We look for the biaxial strain in the (001) plane that brings the in-plane stress of RuSi (CsCl type) to 5.02 GPa, with a tolerance of 0.90 GPa, using AM05 calculations in SIESTA. The set of available settings is limited to -1.6, -0.8, +0.8 and +1.6 %.

A first run at -0.8 % yields -4.91 GPa. The current value is too low, and more stretching needs more tensile stress. This points towards +1.6 %, where the result is 8.91 GPa. From a straight line through the two most recent points, the target lies near +0.92 %. At +0.8 %, the nearest available setting, the result is 4.50 GPa. As this falls within the tolerance, we stop the search, having made three runs in total.